**Which of the crystals that contain aluminium has the wanted mean nearest-neighbour distance?**

The task is to find, among 12 crystals that contain aluminium, a crystal whose mean nearest-neighbour distance is 2.46 Å, to within 0.03 Å. Each candidate is calculated in turn with r2SCAN in VASP 6.6.1. For each candidate we already know the mean atomic mass, as the following table shows.

\begin{tabular}{lr}
\hline
candidate & mean atomic mass (u) \\
\hline
LaSc2AlO6 (P4/mmm) & 35.2 \\
Al3Ni (Cmmm) & 34.9 \\
NbAlCuPt (F-43m) & 94.6 \\
MgAl2O4 (spinel) & 20.3 \\
YScAlN3 (Cm) & 33.8 \\
Al7Si7Ge2 (P3m1) & 33.2 \\
Al2RhIr (P4/mmm) & 87.3 \\
AlHgAsSe (R3m) & 95.4 \\
ScAl2GaN4 (P-42m) & 28.1 \\
LaScAl2O6 (Imm2) & 33.4 \\
Al2Cu (antifluorite) & 39.2 \\
YSc4Al4GaN10 (C2) & 29.3 \\
\hline
\end{tabular}

Among crystals that contain aluminium, earlier results show a general pattern: where the mean atomic mass is higher, the mean nearest-neighbour distance is mostly larger as well. This helps guide the search.

The search starts with YScAlN3, which gives 2.19 Å. That is too low, so the next candidate should have a higher mean atomic mass: Al2Cu, at 39.2 u. It gives 2.48 Å. That is close enough to 2.46 Å, and the search ends with this crystal.